The question is at which share of Si replaced by Ge the lattice parameter a of ZrTiSi2 (Pmn2_1) reaches 3.727 Å, within 0.001 Å. Calculations with PBEsol in GPAW answer it. Calculations are available only at 0, 6.25, 12.5 and 25 %, so the answer must be chosen from these settings.

The first run, at 6.25 %, gives 3.707 Å. The value is too low so far, and the direction of change is not yet known, so 0 % is tried next. The result is 3.702 Å. A straight line through the last two runs reaches the target near 31.3 %. The nearest available setting, 25 %, gives 3.727 Å. The result is within the tolerance, which ends the search after three runs.